The aim was to find, among 10 crystals that contain iron, a crystal whose volume per atom equals 11.507 Å³ to within 0.200 Å³. Each candidate was calculated in turn using PET-OMat-S in UPET 0.3.1. Below, the candidates are listed together with their previously known mean atomic mass.

```
candidate	mean atomic mass (u)
FeWSn2 (P2_1)	119.28
V3Fe3Sn2 (P-6m2)	69.72
Fe3Co3Ni2 (P2/c)	57.72
FeCo4Ni3 (P3m1)	58.46
Sc2FeCoRh2 (C2/m)	68.42
Fe2CoCu (P4/mmm)	58.54
Fe5Ni3Pt2 (R-3m)	84.55
MnFe2 (Fmmm)	55.54
MnFeNi3Cu3 (P-4m2)	59.69
Fe2CoRh (Heusler)	68.38
```

Earlier data for crystals that contain iron suggest that the mean atomic mass and the volume per atom vary together: where the mean atomic mass is higher, the volume per atom is mostly larger as well. The choice of candidates followed this pattern.

The initial candidate was FeCo4Ni3, whose volume per atom came out at 10.795 Å³.

To raise the value, a candidate with a higher mean atomic mass was selected. Fe2CoRh, with 68.38 u, gave 12.645 Å³.

Linear estimation from the two most recent results points to a mean atomic mass of about 62.28 u. Among the remaining crystals, MnFeNi3Cu3, with 59.69 u, is closest and gave 11.647 Å³.

This crystal thus satisfies the target of 11.507 Å³ and concludes the search.